Setting the strain normal to the plane of Si2Ge2SnC (P3m1) through the biaxial strain in the (0001) plane

This section finds the biaxial strain in the (0001) plane that gives Si2Ge2SnC (P3m1) a strain normal to the plane of 0.740 %. The tolerance is 0.070 %. LDA calculations in CP2K are used. The available settings are -2, -1, +1 and +2 %. No other settings can be run.

We start at +1 %. The result is −0.338 %. So far the value is too low. We know that a crystal that is stretched in a plane usually gets thinner across it. The search therefore moves to −1 % and obtains 0.355 %. A linear estimate from the last two runs puts the target near −2.1 %. We run at −2 %, the closest setting, and get 0.723 %. This value is within the tolerance of the target. The search took three runs in total.

Runs, in the order they were made:

```
strain (%)  normal strain (%)
1                      −0.338
−1                      0.355
−2                      0.723
```